## Screening crystals that contain gold for a given Young's modulus

Which of 11 crystals that contain gold has a Young's modulus of 92 GPa, within 1 GPa? The Young's modulus is calculated with EAM in LAMMPS 22 Jul 2025, one candidate at a time. Earlier calculations give the following values of volume per atom for the candidates.

```
candidate	structure	volume per atom (Å³)
Au6PdPt	P4/mmm	16.4
Ni2Au	Immm	13.0
Ag2Au5	R-3m	16.9
TiAu4Pt4	Cm	16.1
Ag2Au7	P-31m	16.9
Al12Ag3Au	Im-3m	16.7
Ni3Au5	P4mm	14.8
Fe2CoAu	Pmmm	12.8
TiAu7Pt	Imm2	17.0
FeNi2Au	Pmma	12.6
Fe3Au	Cu3Au type	12.9
```

In previous results for crystals that contain gold, the Young's modulus is mostly lower when the volume per atom is larger. That trend guides which candidate to try. The first candidate is Fe3Au, with a Young's modulus of 111 GPa. That is above the target, so the next candidate has a larger volume per atom: TiAu4Pt4, at 16.1 Å³. It gives 85 GPa. From the last two results, a straight line meets the target at a volume per atom of roughly 15.2 Å³. Among those left, Ni3Au5 is nearest with 14.8 Å³, and its result is 87 GPa. Too low, so a smaller volume per atom is wanted next. Ni2Au, with 13.0 Å³, gives 93 GPa. This crystal is the one that was looked for, so the search stops here.